# Exercise: tuning the volume per atom of Al3Ga3In2N8 (Pm) through the biaxial strain in the (001) plane

The volume per atom of Al3Ga3In2N8 (Pm) depends on the biaxial strain in the (001) plane. We look for the biaxial strain in the (001) plane at which it equals 11.74 Å³, within 0.01 Å³. All runs use PBEsol in VASP. The calculations are limited to the settings -1.5, -1, -0.5 and 0 %.

At −1 %, the calculation gives 11.82 Å³.

The value so far is too high. We know that stretching a crystal usually gives it more volume. This tells us which side to search. The next setting is −1.5 %, and it gives 11.74 Å³.

This lies within the tolerance, so we are done.